For CdO (rock salt), the share of Cd replaced by Mg that gives a Debye temperature of 926.3 K, within 30.0 K, is sought with PBEsol calculations in VASP. Available settings for runs: 0, 25, 50, 75 and 100 %, and none in between.

The search starts at 50 % and gets 501.6 K. This is below the target. To find the direction, a second run follows at 75 %, giving 646.8 K. Right direction, too short a step. The next run, at 100 %, gives 930.1 K. That is close enough to 926.3 K, within tolerance, so no further run is made.